The search seeks, among 10 crystals that contain silicon, one with a longitudinal speed of sound of 6.56 km/s to within 0.10 km/s, calculating each candidate in turn with PET-OMAD-S in UPET 0.3.1. The volume per atom of each candidate, known from earlier calculations, is listed below.

| candidate | structure | volume per atom (Å³) |
|---|---|---|
| ZrTaWSi6 | P2 | 14.5 |
| Ti3WSi5Ge3 | P2 | 14.2 |
| RuSi | P2_13 | 12.9 |
| ZrWSi2Ge2 | Amm2 | 15.4 |
| Si9Sn | R3m | 21.3 |
| SiSe2 | Cc | 26.8 |
| SiGe2Sn | P-4m2 | 24.6 |
| Hf3SiO8 | Immm | 11.2 |
| Si3GeSnC3 | C2 | 13.8 |
| Pt6Si2Ge | Fmmm | 15.6 |

Among crystals that contain silicon, a larger volume per atom has mostly gone with a lower longitudinal speed of sound in earlier results. The choice of candidates follows this rule.

The first candidate, SiSe2, gives a longitudinal speed of sound of 3.13 km/s. To raise the result, Si3GeSnC3, with a smaller volume per atom of 13.8 Å³, is calculated next: 7.65 km/s. From the last two results, a linear estimate gives a volume per atom of about 16.9 Å³. The closest candidate left is Pt6Si2Ge (15.6 Å³), which gives 4.23 km/s. The last two results, joined by a straight line, point to a volume per atom near 14.4 Å³. Among those left, ZrTaWSi6 at 14.5 Å³ is closest, and it gives 6.41 km/s. A straight line through the last two results puts the target at a volume per atom of about 14.4 Å³. Of those left, Ti3WSi5Ge3 comes nearest (14.2 Å³) and gives 6.61 km/s. The search ends here, as this crystal fulfils the requirement.